# Finding the biaxial strain in the (100) plane for a set in-plane stress in CoPdPt2Si4 (Pm)

Here, PET-OMat-S calculations in UPET locate the biaxial strain in the (100) plane that gives CoPdPt2Si4 (Pm) an in-plane stress of 2.47 GPa to within 0.50 GPa. Runs are possible at -2, -1, +1 and +2 % only.

A first run at −2 % returns −5.19 GPa. The current value is too low. It is known that more stretching needs more tensile stress. This points the search to −1 %, and the run there gives −2.52 GPa.

The last two runs, joined by a straight line, point to about +0.9 %. The search takes +1 %, the nearest available, and obtains 2.38 GPa. With this result inside the tolerance, the search concludes after three runs.

The following table gives all runs in the order in which they were made.

| strain (%) | in-plane stress (GPa) |
|---|---|
| −2 | −5.19 |
| −1 | −2.52 |
| 1 | 2.38 |